At which share of Cd replaced by Zn does the volume per atom of CdS (wurtzite) come to 21.3 Å³, within 0.3 Å³? Calculations with PET-OMat-S in UPET 0.3.1 answer this. Results are available for 0, 33.3, 66.7, 83.3 and 100 %, and nowhere in between.

At 33.3 %, the starting run gives 24.0 Å³.

At this point the value is too high. To find out which way to go, a run at 83.3 % is added, and it gives 21.1 Å³.

That result is close enough to 21.3 Å³, and the search stops after two runs.